**Finding the pressure that gives Y4MgZnSe8 (F-43m) the wanted mean nearest-neighbour distance**

For Y4MgZnSe8 (F-43m), I'm looking for the pressure that gives a mean nearest-neighbour distance of 2.613 Å ± 0.002 Å, using MACE-MPA-0+D3(BJ) in MACE. The settings we could run are 0, 0.5, 1 and 2 GPa. Nothing in between was computed.

Run 1 at 0 GPa comes out at 2.622 Å.
Pressure usually brings the atoms closer together. Given that the value is too high, 0.5 GPa is the sensible next setting, and it gives 2.613 Å.
Done. At 0.5 GPa the result is 2.613 Å, within range of 2.613 Å, after two runs.